At which biaxial strain in the (001) plane does the band gap of InCuGeSe4 (I-4) reach 0.55 eV, within 0.01 eV? PBE+D3(BJ) calculations in CP2K 2026.2 answer this. Calculations are available only at the following settings: -2, -1, 0, +1 and +2 %.

The first run, at -1 %, gives 0.44 eV.

A second run is needed to find the direction, since the value is too low. At +1 % it gives 0.55 eV. The value falls inside the tolerance around the target, 0.55 eV, and the search ends.